The volume per atom of CoNiO2 (R-3m) as a function of biaxial strain in the (0001) plane: locating a target value

We look for the biaxial strain in the (0001) plane that brings the volume per atom of CoNiO2 (R-3m) to 10.07 Å³, allowing a tolerance of 0.03 Å³. The calculations use r2SCAN-L in VASP. Calculations are available only at 0, +1.2, +2.4 and +3.6 %, so the answer has to be one of these settings.

The search opens with a run at 0 %, which gives 9.56 Å³. Because stretching a crystal usually gives it more volume and the current value is too low, the search moves to +2.4 %. The result there is 9.90 Å³. From a straight line through the two latest points, the target should lie at roughly +3.6 %. A run at +3.6 %, the nearest setting to this, yields 10.08 Å³. The result is therefore acceptable and no further runs are needed.